We ask what biaxial strain in the (0001) plane brings the maximum zone-centre phonon frequency without LO shift of C (P6_3/mmc) to 1377 cm⁻¹, allowing a deviation of 6 cm⁻¹. The answer is sought through calculations with PBE in CP2K. It should be kept in mind that the available settings are restricted to -2, -1, 0, +1 and +2 %, and no calculation can be performed between or beyond them.

The search opens with a run at +1 %, which gives 1273 cm⁻¹. As the result is too low and one run is not enough to tell the direction, we try -1 % next, which gives 1342 cm⁻¹. Drawing a straight line through the last two points, one expects the target near -2.0 %. The run at -2 %, the nearest setting to this, yields 1376 cm⁻¹. That is close enough to 1377 cm⁻¹, so no further run is needed.